# Finding a wanted minimum direct gap within films that contain germanium

The aim was to find which of 12 films that contain germanium had a minimum direct gap of 1.89 eV, within 0.10 eV. The minimum direct gap was calculated for one candidate at a time with PBEsol in the unnamed code. The table below records the mean nearest-neighbour distance of each candidate, taken from earlier calculations.

```
candidate,crystal structure,film,mean nearest-neighbour distance (Å)
MgSc2GeO6(010),P2_1/c,8.0 Å,1.91
ThGeO4(100),I4_1/amd,10.9 Å,1.85
In2Ge2O7(110),C2/m,15.7 Å,1.83
Al2Ga2GeO8(001),C2/m,7.6 Å,1.82
SrGeF6(110),Fm-3m,5.9 Å,1.87
GeSnTe2(11-20),R3m,10.7 Å,2.81
GeSn5C4(11-20),R3m,3.7 Å,2.12
Cd2Ge2As3P(110),–,"8 Å, P at the surface",2.42
Ti2GeSnO8(010),Immm,9.8 Å,1.90
Sc2GeTe3Se(010),Imm2,5.8 Å,2.69
Cu2GeSe2S(100),Cmc2_1,17.3 Å,2.28
Si3Ge2SnC2(11-20),P3m1,7.2 Å,2.08
```

Earlier data on films that contain germanium linked a larger mean nearest-neighbour distance with a smaller minimum direct gap in most cases. This relation, limited to films that contain germanium, directed the search.

The first calculation, for Cu2GeSe2S(100), returned 0.30 eV.

Since the value fell short of the target, Ti2GeSnO8(010) was chosen for its smaller mean nearest-neighbour distance of 1.90 Å. Its result was 1.07 eV.

Too low. A smaller mean nearest-neighbour distance was sought, and In2Ge2O7(110), at 1.83 Å, gave 1.84 eV.

It matched 1.89 eV within the tolerance, which identified it as the crystal looked for. The search took three runs.